The question is at which biaxial strain in the (001) plane the band gap of WO3 (P4/ncc) reaches 0.354 eV, within 0.010 eV. It is answered by calculations with WC in SIESTA 5.4.2. Before these calculations, the structures were relaxed with r2SCAN. At settings other than 0, +1.2, +2.4 and +3.6 %, no runs could be done.

The calculation at 0 % serves as a starting point and gives 1.009 eV. At the outermost setting the first result exceeds the target. The remaining candidates all lie on one side of it, so +1.2 % follows, with the result 0.698 eV. Drawing a straight line through the two most recent results gives an estimate of about +2.5 %. At the nearest available setting, +2.4 %, the value is 0.386 eV. The last step went in the right direction but not far enough. The next run is at +3.6 %, further along, and gives 0.360 eV. At +3.6 % the value is 0.360 eV, which satisfies the target. In all, four runs were required.